A survey of crystals of space group P4/nmm for a prescribed minimum optical phonon frequency

The search covers 12 crystals of space group P4/nmm, of which one with a minimum optical phonon frequency of 188 cm⁻¹, to within 4 cm⁻¹, is required. Each candidate is calculated individually with PBEsol in Quantum ESPRESSO 7.5.

Earlier calculations provide the bulk modulus for every candidate, as given in the following table.

| candidate | bulk modulus (GPa) |
|---|---|
| LaTeF | 76 |
| SrIF | 19 |
| Na2GaH4ClO4 | 33 |
| CoCu | 197 |
| CaClF | 59 |
| CsLaMoO5 | 38 |
| SrZnSbF | 52 |
| RbAgS | 31 |
| LiBeSb | 43 |
| ScCuAs2 | 106 |
| BaAgSF | 61 |
| TiVN | 245 |

For crystals of space group P4/nmm, earlier results suggest that a higher bulk modulus usually accompanies a higher minimum optical phonon frequency, and the candidates are chosen with this in mind. The first candidate is LaTeF, for which the minimum optical phonon frequency comes out as 72 cm⁻¹. This result is too low, so a crystal with a higher bulk modulus is taken next: TiVN, with a bulk modulus of 245 GPa. It gives 189 cm⁻¹. Accordingly, this is the crystal that was looked for, and no further candidates need be examined.